Grüneisen parameter of Al2Cu (I4/mcm) as a function of pressure

Problem: at which pressure does the Grüneisen parameter of Al2Cu (I4/mcm) reach 1.834, within 0.010? Calculations with PET-OMAD-S in UPET answer this. Only the following settings are available for calculation: 0, 1.5, 3 and 6 GPa.

Starting at 3 GPa gives 1.974. Since the value exceeds the target and one run gives no direction, the next run is at 0 GPa. The result is 2.093. The linear estimate from the last two runs is about 6.5 GPa. The next run is at the nearest setting, 6 GPa, and gives 1.835. The tolerance is met, so no further run is needed.